At which biaxial strain in the (010) plane does YScAl2N4 (P2/m) reach a density of 4.975 g/cm³, within 0.010 g/cm³? We settle this with SevenNet-0+D3(BJ) calculations done in SevenNet 0.13.0. The setup allows runs at -4.5, -3, -1.5 and 0 % only, and nothing in between.

The search begins at −1.5 %, with a result of 4.820 g/cm³. Our current value was too low. Physics helps here: stretching a crystal usually lowers its density. That fixes the side of the next setting, −3 %, and the run there gave 4.895 g/cm³. From a linear estimate through the last two points, the target lies near −4.6 %. We ran the closest available setting, −4.5 %, and obtained 4.971 g/cm³. The value is within the tolerance, and we stopped the search at this point, after three runs in total.